Search for a target mean nearest-neighbour distance among crystals of space group Imm2 that contain germanium

The aim is to find, among 14 crystals of space group Imm2 that contain germanium, one with a mean nearest-neighbour distance of 2.393 Å to within 0.020 Å. Candidates are calculated one after another using MACE-MPA-0 in MACE 0.3.16. The table below gives the mean atomic mass of each candidate, which is available in advance.

| candidate | mean atomic mass (u) |
|---|---|
| Ge5Sn | 80.31 |
| GeSnPb4C4 | 106.82 |
| GeAs2Te2S2 | 77.40 |
| Cu2GeTe3 | 97.09 |
| Cu2GeS3 | 49.32 |
| Si6Ge3Sn2C5 | 42.74 |
| Ti3GeO8 | 28.69 |
| GeBi2Te2S2 | 115.70 |
| Ge5Sn3C2 | 74.33 |
| Si2GeSnC2 | 45.26 |
| CoNi2Si3Ge3 | 53.16 |
| W3Si5Ge | 84.95 |
| Cu2GeSe3 | 72.77 |
| Si9Ge5 | 43.99 |

For crystals of space group Imm2 that contain germanium, earlier results indicate that the mean nearest-neighbour distance is mostly larger where the mean atomic mass is higher. This trend guides the choice.

First in line is GeAs2Te2S2. Its calculated mean nearest-neighbour distance is 2.483 Å.

Since the result exceeds the target, the next candidate is Cu2GeSe3, with a lower mean atomic mass of 72.77 u. Its result is 2.414 Å.

The value is above the target. Moving to a lower mean atomic mass, the search turns to CoNi2Si3Ge3 (53.16 u), which gives 2.399 Å.

With this value inside the tolerance, the search is complete after three runs.